Looking through crystals that contain nitrogen for a given shear modulus

Which of these 11 crystals that contain nitrogen has a shear modulus of 111.9 GPa, within 3.0 GPa? We find out by running SevenNet-l3i5 in SevenNet on one candidate at a time. The table below collects the formation energy of each candidate, as earlier calculations give it.

| candidate | structure | formation energy (eV/atom) |
|---|---|---|
| ScN | NiAs type | -1.642 |
| Zr4NbN5 | R-3m | -1.556 |
| GaBAsN | P3m1 | -0.188 |
| TiCr4CN4 | P3m1 | -0.581 |
| Ti3GaN2 | P6_3/mmc | -1.451 |
| InB2N3 | Cmc2_1 | -0.334 |
| Hf4CN3 | Pmmm | -1.626 |
| HfTiVN3 | P-3m1 | -1.502 |
| Zr3HfN4 | Pm-3m | -1.735 |
| Nb2WCN2 | Pm | -0.489 |
| HfTiCrN3 | P3m1 | -1.265 |

If we look at earlier results for crystals that contain nitrogen, a higher formation energy mostly comes with a lower shear modulus. We choose the next candidate with that in mind. The first candidate is InB2N3, which gives 78.0 GPa. Too low. We move to a lower formation energy and take HfTiCrN3, whose formation energy is -1.265 eV/atom. It gives 66.2 GPa. The rule of thumb fails for HfTiCrN3, whose result moves away from the target. We note that formation energy isn't all that counts and keep going. Since we're below the target, we try Zr3HfN4, with its lower formation energy of -1.735 eV/atom. It gives 121.5 GPa. The linear estimate from our last two results points to a formation energy of about -1.653 eV/atom. We take ScN, nearest at -1.642 eV/atom, and get 112.4 GPa. Here we find it: this is the crystal we are after.